Selection from indium vacancies by defect formation energy

Among 11 indium vacancies, a crystal with a defect formation energy of 7.995 eV within 0.200 eV is sought. The candidates are calculated one after another with r2SCAN in VASP 6.6.1.

For each candidate, the outward shift of the neighbours obtained in earlier calculations is given in the table below.

```
candidate,crystal structure,defect,mean outward shift of neighbours (Å)
Sc2AlInO6,R3,"In vacancy, cell of 39 atoms",0.170
AlIn7Sb2As6,Pm,"In vacancy (site 1 of 7), cell of 31 atoms",-0.248
In2TeSe,R-3m,"In vacancy, cell of 27 atoms",0.047
GaIn3Sb4,R3m,"In vacancy (site 1 of 3), cell of 31 atoms",-0.328
In2Ni,antifluorite,"In vacancy, cell of 23 atoms",0.072
Al3In3P2N4,P3m1,"In vacancy (site 2 of 3), cell of 35 atoms",-0.382
AlInAs2,R3m,"In vacancy, cell of 27 atoms",-0.272
In6AsP5,C222,"In vacancy (next to 4 P), cell of 23 atoms",-0.051
In3SbAs2,Cm,"In vacancy (site 5 of 6), cell of 23 atoms",-0.159
YScInN3,P3m1,"In vacancy, cell of 23 atoms",0.125
GaInN2,P3m1,"In vacancy, cell of 35 atoms",0.065
```

Among indium vacancies, a larger outward shift of the neighbours has been found in earlier results to go mostly with a higher defect formation energy, and the selection was guided accordingly.

The first candidate is the In vacancy in AlInAs2, for which a defect formation energy of 3.679 eV is obtained. The value is too low, and the In vacancy in GaInN2, having a larger outward shift of the neighbours of 0.065 Å, is therefore examined. It gives 6.073 eV. This result is too low, so a crystal with a larger outward shift of the neighbours is taken next: the In vacancy in Sc2AlInO6, with an outward shift of the neighbours of 0.170 Å. It gives 8.057 eV. This crystal meets the target within the tolerance and is thus the one being looked for.